The runs below search for the pressure that gives Cu3SbS4 (I-42m) a volume per atom of 17.54 Å³, allowing 0.10 Å³ either way. They were done with PBEsol in VASP. Within this data set, results can only be looked up at 0, 4, 8 and 12 GPa.

A first run is made at 0 GPa. It gives 18.99 Å³.

The value so far is too high. Since pressure lowers the volume per atom, the next run uses 8 GPa, which gives 17.51 Å³.

That lies close enough to the target of 17.54 Å³, so no further runs are needed.